## Finding the share of Si replaced by Ga that gives Si2GeC (P3m1) a set lattice parameter a

The question is which share of Si replaced by Ga brings the lattice parameter a of Si2GeC (P3m1) to 3.435 Å, within 0.002 Å. Each run uses MACE-MPA-0 in MACE 0.3.16. Only the settings 0, 5.56, 12.5 and 25 % are available for runs.

The search starts at 5.56 % and gets 3.444 Å.

One run cannot tell which way lowers the value. A run at 25 % gives 3.408 Å.

A linear estimate from the last two runs puts the target near 10.4 %. The closest setting, 12.5 %, yields 3.436 Å.

The result lies within tolerance, and the search is complete after three runs.